### Biaxial strain in the (001) plane required for a target density in Co3S4 (Fd-3m)

The question here is at which biaxial strain in the (001) plane the density of Co3S4 (Fd-3m) reaches 5.031 g/cm³, within 0.004 g/cm³. Calculations with MACE-MPA-0 in MACE 0.3.16 are used to answer it. Only the settings 0, +0.5, +1 and +1.5 % can be used for the calculations.

A first run at +1 % gives 5.005 g/cm³. So far the result is too low. It is known that stretching a crystal usually lowers its density, and this points to 0 % as the next setting. That run gives 5.064 g/cm³.

The straight line through the last two points crosses the target at about +0.56 %. Running at +0.5 %, the closest available setting, gives 5.034 g/cm³. This meets the tolerance, and no further runs are needed.